Let's search 11 crystals of three elements for one whose minimum direct gap comes to 4.5 eV, within 0.1 eV, calculating one candidate at a time with revTPSS in VASP 6.6.1. Earlier calculations have the formation energy for all the candidates, listed below.

```json
[
  {"candidate": "LaLuO3 (P3m1)", "formation energy (eV/atom)": -3.491},
  {"candidate": "BeSnAs2 (R3m)", "formation energy (eV/atom)": -0.120},
  {"candidate": "K3NbO8 (I-42m)", "formation energy (eV/atom)": -1.356},
  {"candidate": "VCu3S4 (P-43m)", "formation energy (eV/atom)": -0.504},
  {"candidate": "TaCu3S4 (P-43m)", "formation energy (eV/atom)": -0.517},
  {"candidate": "GaB3P4 (P-43m)", "formation energy (eV/atom)": -0.163},
  {"candidate": "Cd2TeSe (P3m1)", "formation energy (eV/atom)": -0.437},
  {"candidate": "Si3Ge4Sn (P-43m)", "formation energy (eV/atom)": 0.067},
  {"candidate": "Mg4Se3S (R3m)", "formation energy (eV/atom)": -1.351},
  {"candidate": "Pb3Te2Se (I4/mmm)", "formation energy (eV/atom)": -0.426},
  {"candidate": "Na3TaS4 (I-43m)", "formation energy (eV/atom)": -1.134}
]
```

So for crystals of three elements, earlier results say the formation energy and the minimum direct gap mostly move in opposite directions. A higher formation energy tends to mean a smaller minimum direct gap, and we pick on that basis. The search opens with TaCu3S4, with a minimum direct gap of 2.4 eV. This undershoots. The search turns to K3NbO8, whose formation energy is lower at −1.356 eV/atom. The result is 2.9 eV. Below the target. Next is LaLuO3, whose formation energy is lower at −3.491 eV/atom, giving 4.5 eV. That matches 4.5 eV, so the search ends here after three runs.